Out of 15 films that contain tellurium, which one has an ionisation energy of 5.415 eV within 0.050 eV? Candidates are calculated one at a time with r2SCAN in VASP to answer this. Here are the values of band gap for the candidates, all from earlier calculations:

\begin{tabular}{lrrr}
\hline
candidate & crystal structure & film & band gap (eV) \\
\hline
Mg2Cd3Te5(11-20) & R3m & 9.2 Å & 2.3 \\
Zn5Te4Se(11-20) & R3m & 4.2 Å & 2.9 \\
Zn5TeSe2S2(100) & Imm2 & 6.0 Å & 1.9 \\
Mg2TeSe(11-20) & – & 8 Å, Te at the surface & 3.3 \\
Zn2BeTeS2(010) & Imm2 & 3.9 Å & 2.4 \\
MgCd2Te2Se(010) & Cm & 6.7 Å & 2.3 \\
Cd2Hg2Te3Se(11-20) & R3m & 4.6 Å & 1.8 \\
MgCdTe2(11-20) & R3m & 9.2 Å & 2.4 \\
Pb2TeSe(110) & P4mm & 9.5 Å & 0.9 \\
Mg3Te2S(110) & – & 12 Å, S at the surface & 1.1 \\
Zn5HgTe6(010) & Cm & 13.0 Å & 1.7 \\
Ag2HgSiTe4(100) & I-42m & 9.4 Å & 0.5 \\
MgTe(110) & zinc blende & 11.5 Å & 2.9 \\
Pb4TeSeS2(100) & C2/m & 7.0 Å & 0.7 \\
Zn2CdHg2Te5(010) & Imm2 & 8.9 Å & 1.2 \\
\hline
\end{tabular}

Earlier results for films that contain tellurium show that those with a larger band gap mostly have a higher ionisation energy, which helps guide the choice of the next candidate.

Pb4TeSeS2(100) was calculated first and gives an ionisation energy of 5.353 eV. Being too low, this calls for a candidate with a band gap that is larger. Pb2TeSe(110), at 0.9 eV, gives 4.710 eV. This is a step away from the target for Pb2TeSe(110), which the rule of thumb did not predict, so the band gap is not the whole story. The search continues with the remaining candidates. As the result lies below the target, the search continues with Zn5TeSe2S2(100), where the band gap is larger at 1.9 eV, and obtains 5.399 eV. This is the one we were after, which ends the search after three runs.